**Identification among crystals that contain cadmium of a crystal with a given formation energy**

The question addressed here is which of 11 crystals that contain cadmium reaches a formation energy of −0.2802 eV/atom, with a tolerance of 0.0700 eV/atom. It is answered by calculating the formation energy with PBE in CP2K 2026.2, candidate by candidate.

The volume per atom of each candidate is known from earlier calculations and is listed below.

| candidate | volume per atom (Å³) |
|---|---|
| MgCdSn2S4 (Amm2) | 28.88 |
| LiCd2P2 (I4/mmm) | 21.69 |
| CdPbTe2 (R3m) | 42.43 |
| ZnCdF4 (I4_1/amd) | 12.47 |
| MgCd7Se8 (P3m1) | 29.76 |
| Cd3Te2S (I-4m2) | 32.80 |
| Zn5CdS6 (P3m1) | 21.20 |
| Cd7Sb (P4/mmm) | 24.09 |
| ZnCd3PbTe4Se (C222) | 36.13 |
| CaMg2CdS4 (Cm) | 26.35 |
| Li6CdCl8 (Fm-3m) | 19.24 |

Among crystals that contain cadmium, earlier results indicate that a larger volume per atom mostly goes with a higher formation energy. The choice of candidates follows this trend.

The initial calculation, for CaMg2CdS4, returns −1.3046 eV/atom. This lies below the target. With its larger volume per atom of 36.13 Å³, ZnCd3PbTe4Se is calculated next and gives −0.4090 eV/atom. With the value too low, CdPbTe2 is chosen next for its larger volume per atom of 42.43 Å³. The calculation returns −0.3224 eV/atom. This crystal therefore meets the target of −0.2802 eV/atom within the tolerance and is the one sought.